We look for a crystal with a mean nearest-neighbour distance of 2.6297 Å, allowing 0.0500 Å. There are 14 candidates, all crystals that contain lithium. The calculations use PBEsol in VASP, one candidate at a time. The table below gives the known mean atomic mass of each candidate.

```json
[
  {"candidate": "LiGa2Pd", "structure": "Heusler", "mean atomic mass (u)": 63.20},
  {"candidate": "NaLiB2H8", "structure": "Amm2", "mean atomic mass (u)": 4.97},
  {"candidate": "LiTaO3", "structure": "R-3", "mean atomic mass (u)": 47.18},
  {"candidate": "Li5MoAs2N", "structure": "P4/mmm", "mean atomic mass (u)": 32.72},
  {"candidate": "SrLi2TaNbO7", "structure": "P4/mmm", "mean atomic mass (u)": 40.61},
  {"candidate": "LiMgPt4", "structure": "P-6", "mean atomic mass (u)": 135.26},
  {"candidate": "CaLiH3", "structure": "cubic perovskite", "mean atomic mass (u)": 10.01},
  {"candidate": "BaLiSb", "structure": "P6_3/mmc", "mean atomic mass (u)": 88.68},
  {"candidate": "LiAuSb", "structure": "P4/nmm", "mean atomic mass (u)": 108.56},
  {"candidate": "Li2TlBiCl6", "structure": "Fm-3m", "mean atomic mass (u)": 63.99},
  {"candidate": "Li4Ti2SiSnO10", "structure": "P-4m2", "mean atomic mass (u)": 23.90},
  {"candidate": "Na3LiGa4S8", "structure": "P-4", "mean atomic mass (u)": 38.21},
  {"candidate": "Li2VCuS4", "structure": "P-42m", "mean atomic mass (u)": 32.08},
  {"candidate": "LiCd2Ag3", "structure": "P-3m1", "mean atomic mass (u)": 92.56}
]
```

We choose by mean atomic mass. For crystals that contain lithium, a higher mean atomic mass has mostly gone with a larger mean nearest-neighbour distance. We begin with LiCd2Ag3 and get 2.7854 Å. That is too high. So a crystal with a lower mean atomic mass is next: BaLiSb, with 88.68 u. It gives 3.0776 Å. The result for BaLiSb moved away from the target. This goes against the rule of thumb. So the mean atomic mass is not all that counts. The search goes on. With the value too high, LiTaO3 comes next for its lower mean atomic mass of 47.18 u, and it gives 1.9596 Å. A linear estimate from the last two results gives a mean atomic mass of about 72.05 u. The closest remaining candidate is Li2TlBiCl6 (63.99 u). Its result is 2.9575 Å. The last two results give a straight line. The target lies at a mean atomic mass of about 58.47 u. Of the candidates left, LiGa2Pd is closest (63.20 u). It gives 2.6347 Å. This meets the target. LiGa2Pd has 2.6347 Å.